Which of 10 crystals of space group Pm has a mean nearest-neighbour distance of 2.351 Å, within 0.020 Å? We calculate the mean nearest-neighbour distance one candidate at a time with PBE in CP2K 2026.2. Known values of the mean atomic mass for the candidates:

| candidate | mean atomic mass (u) |
|---|---|
| NiPtRu2Ge4 | 93.30 |
| Ga4Sb2AsP | 78.54 |
| Ti3IrSi4 | 56.02 |
| TaNbAs2O8 | 45.97 |
| Ge3P2N2 | 43.98 |
| Si3P2N2 | 24.89 |
| Ni2PdIrSi4 | 66.05 |
| Sn3P2N2 | 63.73 |
| NbMo3Si3Ge | 67.21 |
| AlGaIn4Sb6 | 107.21 |

For crystals of space group Pm, those with a higher mean atomic mass mostly have a larger mean nearest-neighbour distance. We use this to choose the next candidate.

First candidate: Ga4Sb2AsP, with 2.505 Å.

Too high. Next is Ni2PdIrSi4, whose mean atomic mass is lower, at 66.05 u. The result is 2.351 Å.

This is the crystal we wanted. We stop here.